Question: which of 14 crystals that contain manganese has a net spin moment per atom of 2.02 μB, within 0.06 μB? The net spin moment per atom is calculated with r2SCAN in VASP 6.6.1, one candidate at a time. The crystal structures were relaxed beforehand with a different method, PBE.

Below is the density of states near the Fermi level for each candidate, taken from earlier calculations.

```
candidate           DOS within 0.2 eV of the Fermi level (states/eV per atom)
MnFePt2 (I-4m2)                                                           0.4
MnNiAs2 (P-3m1)                                                           0.5
MnCrSb2 (P-3m1)                                                           0.4
Mn2PBr (R3m)                                                              0.6
MnFe5Co4 (P4/mmm)                                                         0.4
MnCoTe2 (P-3m1)                                                           0.3
MnGaPt (P6_3/mmc)                                                         0.3
MnCdTe2 (P-3m1)                                                           0.1
MnB (Pnma)                                                                0.2
MnAu2 (I4/mmm)                                                            0.3
MnFe2Ni (Pmmm)                                                            0.6
Mn3GaFe3Ge (P4mm)                                                         0.7
MnFe3Co2Ni2 (Fmmm)                                                        0.7
MnCoNi2 (Pmmm)                                                            0.5
```

The choice rests on earlier results for crystals that contain manganese. In these, the density of states near the Fermi level and the net spin moment per atom mostly rise together.

For MnCdTe2, the first candidate, the calculation gives 1.25 μB. The last result is too low. So a crystal with a higher density of states near the Fermi level is next: MnFePt2, with 0.4 states/eV per atom. It gives 1.97 μB. The result is within the tolerance. The search ends with this crystal.